# Searching films with (11-20) faces that contain nitrogen for a given ionisation energy

Using PBEsol calculations in GPAW 26.7.0, one crystal at a time, we look among 13 films with (11-20) faces that contain nitrogen for an ionisation energy of 5.90 eV, within 0.08 eV. Before these calculations, the structures were relaxed with PBE, a different method. Earlier calculations give the band gap of each candidate, as listed in the table below.

| candidate | crystal structure | film | band gap (eV) |
|---|---|---|---|
| Al5In2N7(11-20) | – | 11 Å, In at the surface | 1.3 |
| ScAlN2(11-20) | – | 9 Å, Al at the surface | 0.9 |
| GaAlN2(11-20) | P3m1 | 6.3 Å | 2.2 |
| Sc3Al2InN6(11-20) | – | 9 Å, In at the surface | 0.5 |
| AlGaPN(11-20) | R3m | 7.1 Å | 0.9 |
| Sc3Al2BN6(11-20) | – | 9 Å, B at the surface | 0.8 |
| MgSnN2(11-20) | P3m1 | 8.6 Å | 0.2 |
| InBPN(11-20) | R3m | 10.2 Å | 0.2 |
| BN(11-20) | wurtzite | 6.4 Å | 3.6 |
| ScInN2(11-20) | – | 7 Å, Sc at the surface | 1.3 |
| Al5Ga3B2N10(11-20) | – | 8 Å, B at the surface | 2.1 |
| AlGaAsN(11-20) | R3m | 3.6 Å | 2.0 |
| InAlN2(11-20) | – | 7 Å, Al at the surface | 1.1 |

Earlier results for films with (11-20) faces that contain nitrogen show that those with a larger band gap mostly have a higher ionisation energy, and we use this to guide the choice among the candidates.

For AlGaPN(11-20), our first candidate, the result is 5.43 eV. The value lies below the target, so the next candidate should have a larger band gap. We take Al5In2N7(11-20), with 1.3 eV, and obtain 5.17 eV. Contrary to our rule of thumb, Al5In2N7(11-20) takes us further from the target. Clearly the band gap does not decide everything, and the search goes on. Since the result is too low, we choose Al5Ga3B2N10(11-20), whose band gap of 2.1 eV is larger. The calculation gives 5.37 eV. We are below the target and therefore move to a larger band gap. For GaAlN2(11-20), at 2.2 eV, we find 5.91 eV. We have therefore found the crystal we were looking for, after four runs in total.